# Determination of the pressure that sets the lattice parameter b of Mo2S3O3 (C2/m)

Calculations with PBEsol in VASP 6.6.1 determine which pressure brings the lattice parameter b of Mo2S3O3 (C2/m) to 9.2222 Å, within 0.0090 Å. Only the settings 0, 2.5, 5 and 7.5 GPa are accessible to the calculations.

At 2.5 GPa, the first calculation yields 9.2744 Å. 7.5 GPa is chosen next because the value so far is too high and pressure usually shortens the lattice parameters. It gives 9.1631 Å. A straight line through the last two runs reaches the target at about 4.8 GPa. The nearest available setting is 5 GPa, which gives 9.2163 Å. The result matches 9.2222 Å within the tolerance. The search ends here.